## Which of the crystals that contain indium has the wanted longitudinal speed of sound

The question is which of 8 crystals that contain indium reaches a longitudinal speed of sound of 5.7 km/s within 0.1 km/s. Each candidate gets its own PBEsol calculation in the unnamed plane-wave code. The mean nearest-neighbour distance of each candidate is known from earlier calculations:

| candidate | mean nearest-neighbour distance (Å) |
|---|---|
| AlIn4Sb5 (Cm) | 2.759 |
| La2InSi (Amm2) | 2.960 |
| GaIn3AsP3 (Pm) | 2.468 |
| AlGaIn2Sb4 (R3m) | 2.699 |
| InCu4Pd (F-43m) | 2.552 |
| Al2In2SbAs3 (Pm) | 2.536 |
| In2Ni2SnSb (P-4m2) | 2.661 |
| YSc2In2N5 (Imm2) | 2.267 |

The choice is guided by earlier results for crystals that contain indium, where a larger mean nearest-neighbour distance has mostly come with a lower longitudinal speed of sound.

For YSc2In2N5, the first candidate, I get 7.2 km/s. That is too high, so I take a crystal with a larger mean nearest-neighbour distance: In2Ni2SnSb, with 2.661 Å. It gives 4.1 km/s. The last two results define a straight line that reaches the target at a mean nearest-neighbour distance of about 2.458 Å. Of the candidates not yet calculated, GaIn3AsP3 (2.468 Å) is closest, and its result is 4.8 km/s. The search did not reach 5.7 km/s. Based on what I have computed and on the rule behind the search, the mean nearest-neighbour distance should be somewhere between 2.267 Å and 2.468 Å. None of the untested candidates lies in that range. My closest result is 4.8 km/s, which I obtained for GaIn3AsP3.